# Which biaxial strain in the (0001) plane puts the volume per atom of La2O3 (P-3m1) where I want it

I want to find the biaxial strain in the (0001) plane at which the volume per atom of La2O3 (P-3m1) reaches 15.772 Å³, within 0.020 Å³, using PBEsol calculations in Quantum ESPRESSO. My runs have to be done at one of -3, -2, -1 and 0 %.

The first run, at 0 %, gives 16.006 Å³. The current value is too high, and stretching a crystal usually gives it more volume. That points me to -2 %, which came out at 15.767 Å³. Good enough: the result is within tolerance, and I made two runs in total.